We sought, among 10 crystals of three elements, one with a maximum zone-centre phonon frequency without LO shift of 686.55 cm⁻¹, within 20.00 cm⁻¹. The maximum zone-centre phonon frequency without LO shift was calculated for one candidate at a time, using r2SCAN in the unnamed plane-wave code. As a starting point, the following table gives the volume per atom of each candidate from earlier calculations.

```
candidate          volume per atom (Å³)
ZrTiC2 (I4_1/amd)                 11.68
MgGeSb2 (I-42d)                   31.43
TaSiC2 (P6_3mc)                   12.29
GaCd3C (Pm-3m)                    19.63
V2Zn5Al (C222)                    14.59
In7Au4Sn (P-43m)                  23.76
Ta2CuRu (I4/mmm)                  15.20
AuPd2Sn (P4/mmm)                  16.91
TiNbC2 (P-3m1)                    11.32
CoAgO2 (P6_3/mmc)                 10.87
```

Earlier results for crystals of three elements show that those with a larger volume per atom mostly have a lower maximum zone-centre phonon frequency without LO shift, and this trend guided the choice of candidates.

We began with TiNbC2, whose maximum zone-centre phonon frequency without LO shift comes out as 661.64 cm⁻¹. Next, CoAgO2 was chosen for its smaller volume per atom of 10.87 Å³, since the previous value was too low. It yields 674.11 cm⁻¹. This crystal is therefore the one sought, and the search ended after two runs.